The aim is to find the share of Hf replaced by Zr for which HfN (rock salt) has a shear modulus of 134.4 GPa, to within 1.0 GPa. Calculations with PET-OMAD-S, carried out in UPET, serve this purpose. For this purpose, computations are limited to the values 0, 25, 50, 75 and 100 %.

An initial calculation at 0 % yields 159.6 GPa. A result above the target at the outermost setting leaves only one direction open for the search. The calculation proceeds to 50 %, which gives 145.6 GPa.

A straight line through the last two runs reaches the target at about 90 %. The nearest available setting is 100 %, which gives 134.1 GPa. At 100 %, the calculation gives 134.1 GPa, which meets the target. This completes the search after three runs.